A wanted lattice parameter c for Hf2TiNbO8 (C2/m), reached by changing the share of O replaced by F

Goal: the share of O replaced by F at which the lattice parameter c of Hf2TiNbO8 (C2/m) reaches 4.7455 Å, within 0.0008 Å. Calculations use LDA in the unnamed plane-wave code. Calculations can be done for 0, 3.12, 6.25 and 12.5 % and for no other settings.

Run 1, at 3.12 %: 4.7386 Å. This is too low. One run does not show which way to go, so a second run is made at 12.5 %. It gives 4.7460 Å.

This lies within the tolerance. The search ends. Interpolation between the runs puts exactly 4.7455 Å at about 11.87 %.